**Selecting one of the crystals that contain gallium by bulk modulus**

The aim is to find which of 10 crystals that contain gallium has a bulk modulus of 188 GPa, to within 4 GPa. The bulk modulus is calculated for one candidate at a time with PET-MAD-S 1.6 in UPET. The volume per atom of each candidate is known from earlier calculations and is listed below.

```
candidate      structure  volume per atom (Å³)
Al2GaInSb2As2       Pmm2                 27.29
GaIn2Sb2P           P3m1                 29.75
Ga3Sb2P             Imm2                 25.69
Al3Ga2InPN5           Cm                 12.93
Al2Ga3InAs4N2         Cm                 18.85
Al4Ga4SbP7            Pm                 21.34
Al2GaInSbAs3          P1                 25.66
GaSb           rock salt                 23.63
AlGaIn2Sb4            Cm                 31.98
YSc2GaN4             R3m                 11.59
```

For crystals that contain gallium, previous results indicate that the bulk modulus is mostly lower where the volume per atom is larger, and the search makes use of this. A first calculation, for AlGaIn2Sb4, returns 45 GPa. This is too low, so a crystal with a smaller volume per atom comes next: YSc2GaN4, whose volume per atom is 11.59 Å³. It gives 189 GPa. The answer is YSc2GaN4, with 189 GPa, found after two runs.